### Which of the crystals that contain cadmium has the wanted effective electron mass?

Which of 12 crystals that contain cadmium has an effective electron mass of 0.05 mₑ, to within 0.01 mₑ? We calculate the effective electron mass for one candidate at a time, using PBE+D3(BJ) in CP2K 2026.2. Before these calculations, the structures were relaxed with PBE, a different method.

We start from what earlier calculations have already established, namely the band gap of each candidate, given in the table that follows.

| candidate | band gap (eV) |
|---|---|
| Mg3CdTe2Se2 (Cmm2) | 1.31 |
| Cd6SeS5 (P3m1) | 0.70 |
| Mg2ZnCd3Se5S (P3m1) | 0.86 |
| Cd4SeS3 (R3m) | 0.63 |
| CdS (P6_3mc) | 1.07 |
| ZnCd3TeSe3 (R3m) | 0.50 |
| Mg2Cd4Se5S (P3m1) | 0.93 |
| ZnCdSn2O6 (R3) | 1.05 |
| Ga2Cd3SnO8 (Cm) | 0.35 |
| MgCd4Se5 (R3m) | 0.71 |
| MgCdSn2O6 (R3) | 1.58 |
| Mg2Zn3CdSe5S (P3m1) | 1.04 |

To guide the choice, we use what earlier results for crystals that contain cadmium show, namely that a larger band gap usually comes with a larger effective electron mass.

First we calculate CdS and obtain an effective electron mass of 0.12 mₑ. This is too high, so we turn to a crystal with a smaller band gap: ZnCd3TeSe3, whose band gap is 0.50 eV. It gives 0.05 mₑ. We have therefore found the crystal we were looking for, after two runs in total.